Finding the shear strain between [11-20] and [1-100] that gives Si4Ge (R-3m) the wanted mean nearest-neighbour distance

At which shear strain between [11-20] and [1-100] does the mean nearest-neighbour distance of Si4Ge (R-3m) come to 2.3620 Å, within 0.0006 Å? Calculations with PET-OMat-S in UPET answer this. Calculations can be run only at the following settings: 0, +1.8, +3.6 and +5.4 %.

The search begins at 0 %. The result is 2.3748 Å. The starting setting sat at the edge of what is available, and the value it produced is too high. That leaves only settings on one side. Running +3.6 % next gives 2.3679 Å. Drawing a straight line through the last two results gives about +6.7 % for the target. The closest setting that can be run is +5.4 %. It gives 2.3623 Å. The value falls within the tolerance of the target, which completes the search in three runs.